# Finding the share of Rh replaced by Co that gives HfRh3Ir3As4 (Amm2) a target volume per atom

For HfRh3Ir3As4 (Amm2), the share of Rh replaced by Co is varied until the volume per atom reaches 15.1 Å³ within 0.1 Å³. All runs use PBE in VASP 6.6.1. Runs are available only at the following settings: 0, 33.3, 66.7 and 100 %.

Starting at 100 %, the run returns 14.5 Å³.

With the first run at an end of the range and its value too low, only one direction is left to explore. The workflow continues with 66.7 %: 15.1 Å³.

With this result inside the tolerance, the workflow finishes after two runs.